### Finding the biaxial strain in its plane that gives BN (single layer) a chosen band gap

The question is which biaxial strain in its plane brings the band gap of BN (single layer) to 4.715 eV, within 0.010 eV. Runs with PBEsol in FLEUR are used to find it. Each calculation must use one of the settings -1, 0, +1 and +2 %. Settings outside this list are not available.

Starting at 0 %, the calculation returns 4.638 eV. The first value falls below the target. A second run at −1 % is needed to find the direction, and it gives 4.713 eV. This result lies within the tolerance, so the search ends here.